This search goes through 11 crystals that contain oxygen one at a time, calculating the density with SevenNet-l3i5 in SevenNet 0.13.0, until one reaches 10.050 g/cm³ within 0.200 g/cm³. Each candidate's mean atomic mass is already on hand and is given in the table below.

```
candidate     structure  mean atomic mass (u)
Li2TaNbO6          P4/m                  38.4
HfPbO3             Imma                  86.7
NaAu7O4            C2/m                 122.1
SiGeO4             P2_1                  27.5
Ba3ZnP2O         P4/mmm                  79.3
YMn2O4             C2/c                  37.5
RbLaSn2O6        P4/mmm                  55.8
Ba2Ca2TiRuO8       Amm2                  45.1
ZrNb2O6            Immm                  41.4
Li2Ta3MnO8          R3m                  52.8
Ba2TiSnO6          P4mm                  53.7
```

Previous results suggest that, for crystals that contain oxygen, the density is mostly higher where the mean atomic mass is higher. Candidates are picked with this in mind. A first run on Ba2TiSnO6 returns a density of 6.346 g/cm³. Since that is too low, HfPbO3 is run next for its higher mean atomic mass (86.7 u). It gives 10.168 g/cm³. That matches the target of 10.050 g/cm³. Search closed after two runs.